Calculations with r2SCAN in VASP are used to find a suitable biaxial strain in the (0001) plane for ZrOs2 (P6_3/mmc). The target is a strain normal to the plane of -2.4 %. The tolerance is 0.2 %. Only the settings -2.4, -1.2, +1.2 and +2.4 % are available for runs.

The starting setting is +1.2 %. The calculated value there is -1.2 %.

The current value is too high. It is known that a crystal that is stretched in a plane usually gets thinner across it. The search therefore moves to +2.4 %, which gives -2.4 %. This meets the tolerance. The workflow ends the search.